Among 16 crystals that contain aluminium, which one has an effective hole mass of 1.389 mₑ? The tolerance is 0.050 mₑ. Candidates are calculated one after another with r2SCAN in VASP. The table below gives the minimum direct gap of each candidate, taken from earlier calculations.

| candidate | structure | minimum direct gap (eV) |
|---|---|---|
| AlFe2BiO6 | R3 | 1.4 |
| Al3P2N | Imm2 | 0.7 |
| AlIn4Sb5 | I-4m2 | 0.4 |
| Al8Sb4As3P | C2 | 1.5 |
| LaScAl2O6 | Imm2 | 4.2 |
| Al4GaAs3P2 | I-4m2 | 1.9 |
| Sc4AlN5 | Immm | 1.2 |
| AlGa2SbAs2 | Imm2 | 0.8 |
| NaAlHg2S4 | I-42m | 1.5 |
| YSc2AlInN5 | Imm2 | 1.4 |
| Sc2AlInO6 | P-6m2 | 3.3 |
| AlIn2SbAs2 | Imm2 | 0.4 |
| Sc3Al2BN6 | Amm2 | 1.5 |
| Sc3AlN4 | Imm2 | 2.3 |
| ScAlO3 | C2/c | 4.5 |
| NbAlO4 | P2_1/c | 2.5 |

Within crystals that contain aluminium, the minimum direct gaps and effective hole masses from earlier results mostly rise together. A larger minimum direct gap thus points to a larger effective hole mass. This guides which candidate is tried next.

The calculation for Al3P2N comes first. It yields 0.496 mₑ. The result falls short of the target. So we choose Sc2AlInO6, whose minimum direct gap is larger at 3.3 eV. Its result is 1.417 mₑ. This matches the target of 1.389 mₑ within the tolerance. It is the crystal that was sought.